This section looks for a surface energy of 2.284 J/m², to within 0.080 J/m², among 13 films with (10-10) faces. The surface energy of each candidate is computed separately with SevenNet-0 in SevenNet.

Values of the mean nearest-neighbour distance for all candidates were available from earlier calculations and are collected below.

```
candidate        crystal structure    film  mean nearest-neighbour distance (Å)
MoC(10-10)               NiAs type   5.0 Å                                2.110
Li2Mg3Au(10-10)              P-3m1   4.0 Å                                2.864
Zr2CN(10-10)                  R-3m   3.8 Å                                2.165
FePd(10-10)              NiAs type   9.3 Å                                2.523
Li5Al4(10-10)                P-3m1  15.4 Å                                2.713
Sc2GaN3(10-10)               P-3m1  10.8 Å                                2.082
ZrTi2N3(10-10)               P-3m1   8.0 Å                                2.048
YSc2N3(10-10)                P-3m1   5.6 Å                                2.023
Hf2CN(10-10)                 P-3m1  11.0 Å                                2.257
Li5Mg(10-10)                 P-62m  18.3 Å                                2.983
FePt(10-10)                   R-3m   5.5 Å                                2.533
HfNi2Sb(10-10)            P6_3/mmc  11.0 Å                                2.495
AlInS3(10-10)                  R-3   5.5 Å                                2.279
```

For films with (10-10) faces, earlier results indicate that the surface energy is mostly lower where the mean nearest-neighbour distance is larger. The choice of candidates follows this. A first calculation for FePt(10-10) gives 1.778 J/m². Being below the target, this calls for a smaller mean nearest-neighbour distance. Hf2CN(10-10), at 2.257 Å, gives 2.005 J/m². The result falls short of the target. The next candidate therefore has a smaller mean nearest-neighbour distance: Zr2CN(10-10) (2.165 Å), which gives 2.198 J/m². Joining the last two results by a straight line gives about 2.124 Å as the mean nearest-neighbour distance for the target. MoC(10-10), with 2.110 Å, is nearest among those left and gives 2.071 J/m². Against the rule of thumb, the value for MoC(10-10) departs from the target. The mean nearest-neighbour distance is therefore only a partial guide, and the search continues. Being below the target, this calls for a smaller mean nearest-neighbour distance. YSc2N3(10-10), at 2.023 Å, gives 2.490 J/m². A linear estimate from the last two results places the target near a mean nearest-neighbour distance of 2.066 Å. The closest remaining candidate is Sc2GaN3(10-10), at 2.082 Å, with 2.295 J/m². With a result inside the tolerance, this is the crystal sought, found after six runs.